**Which pressure gives HfTiMo2O8 (P2/m) the wanted density**

To find the pressure at which the density of HfTiMo2O8 (P2/m) is 6.660 g/cm³, within 0.010 g/cm³, I ran a series of calculations with PBEsol in the unnamed code. Runs are possible only at 0, 2.5, 5 and 7.5 GPa, so that is the set of settings to choose from.

I started at 2.5 GPa and got 6.732 g/cm³.

The value so far was too high, and since pressure raises the density, the next setting had to lie on the side that corrects this. I chose 0 GPa, which gave 6.662 g/cm³.

Since this lies within the tolerance, the search was complete after two runs.